## Adjusting the biaxial strain in the (001) plane to reach a set density in Mg4CuSe5 (I4/mmm)

The aim was to find the biaxial strain in the (001) plane for which Mg4CuSe5 (I4/mmm) has a density of 4.695 g/cm³, to a tolerance of 0.007 g/cm³. Calculations were carried out with PBEsol in VASP 6.6.1. Runs are available at -0.75, 0, +0.75 and +1.5 % and at no other settings.

We began at 0 %, which yielded 4.748 g/cm³. The value obtained so far was too high. Since stretching a crystal usually lowers its density, the next run used +0.75 %, which gave 4.699 g/cm³. The result is within the tolerance, and no further runs were needed. In total the search took two runs.